### Selecting from films that contain aluminium by their ionisation energy

Among 13 films that contain aluminium, which one reaches an ionisation energy of 5.444 eV within 0.080 eV? The ionisation energy is calculated for a single candidate at a time, using PBE in VASP 6.6.1. The calculations start from structures that had already been relaxed with PBEsol.

The following table summarises what earlier calculations tell us about the band gap of each candidate.

\begin{tabular}{lrrr}
\hline
candidate & crystal structure & film & band gap (eV) \\
\hline
AlInO3(100) & C2/m & 18.9 Å & 2.59 \\
Al2GaP3(11-20) & P3m1 & 5.8 Å & 0.46 \\
Al2B3AsN6(11-20) & – & 8 Å, As at the surface & 2.62 \\
Al2GaInO6(10-10) & P-3m1 & 11.0 Å & 1.67 \\
Al2Ge2O7(001) & C2/c & 4.6 Å & 3.31 \\
Al2GaSb3(11-20) & P3m1 & 10.9 Å & 0.47 \\
AlInP2(11-20) & P3m1 & 8.0 Å & 1.76 \\
Al5As2P3(100) & Imm2 & 5.9 Å & 0.30 \\
AlGa4Sb5(11-20) & R3m & 8.7 Å & 0.58 \\
YAlO3(11-20) & R-3c & 10.5 Å & 4.13 \\
AlGaInSb3(100) & Imm2 & 11.1 Å & 0.49 \\
AlInCu2O4(010) & C2/m & 7.6 Å & 0.31 \\
AlB2Sb2As(11-20) & P3m1 & 3.8 Å & 1.04 \\
\hline
\end{tabular}

Among films that contain aluminium, a larger band gap has mostly gone together with a higher ionisation energy in earlier results. This helps us decide which candidate to try.

1. The first candidate is Al2GaP3(11-20), and its ionisation energy comes out as 5.581 eV.
2. The value is too high. Al5As2P3(100) has a smaller band gap, namely 0.30 eV, so it comes next, giving 5.441 eV.

This crystal meets the target of 5.444 eV within the tolerance, which ends the search after two runs.